We want to know at which biaxial strain in the (001) plane the volume per atom of Sc2InN3 (C2/m) comes to 11.167 Å³, allowing a deviation of 0.020 Å³. Calculations with LDA in VASP give the answer. Keep in mind that the settings are fixed in advance. Only -2.4, -1.6, -0.8 and 0 % can be used.

A first calculation at 0 % yields 11.388 Å³.

To correct a value that is too high, we use the fact that stretching a crystal usually gives it more volume. This leads to -1.6 %, and the run gives 11.153 Å³. Since this is close enough to 11.167 Å³, the search is complete.